This section determines the share of Se replaced by Te at which the volume per atom of Pb2SeS (R-3m) reaches 28.7 Å³, within 0.1 Å³, using r2SCAN calculations in VASP. Runs can be carried out at 0, 25, 50, 75 and 100 %, and at no other setting.

The opening run is made at 0 % and gives 28.1 Å³.

The value from the first run, made at the end of the available range, is too low. The search accordingly moves to the settings that remain on one side, beginning with 50 %, which gives 29.3 Å³.

The last two runs, joined by a straight line, point to roughly 25 %. At 25 %, the closest setting that can be used, the result is 28.7 Å³.

With the result inside the tolerance, the search is complete after three runs.